This memo describes a search among 13 crystals that contain lithium for a crystal whose formation energy is -2.3799 eV/atom, within 0.1000 eV/atom. Each candidate is calculated in turn with LDA in VASP.

For each candidate, the volume per atom has been calculated before. These values are collected in the table below.

```
candidate            volume per atom (Å³)
Li5CuCl6 (C2/m)                      15.3
NaLiZn3Te4 (F-43m)                   26.6
LiPdSn2 (Heusler)                    18.1
Li5HfAs2N (P4/mmm)                   14.2
LiAgS (Cmcm)                         17.1
Li2TaVO6 (R3)                         9.6
LiBO2 (P3m1)                          7.1
Li2TaNbO6 (C2/m)                     11.4
LiZn (P4/mmm)                        13.1
LiAlC2O6 (R-3)                        8.3
Cs2LiBiCl6 (P4/mmm)                  28.8
LiTaO3 (C2/m)                        11.5
Li2MgSiSe3S (Cm)                     21.4
```

Earlier results for crystals that contain lithium show that those with a larger volume per atom mostly have a higher formation energy. This guides the choice of candidates.

The search begins with Li5HfAs2N. Its formation energy is -0.8787 eV/atom. This is too high, so the next candidate has a smaller volume per atom: LiAlC2O6, whose volume per atom is 8.3 Å³. It gives -2.3064 eV/atom. This crystal meets the requirement, and the search ends here.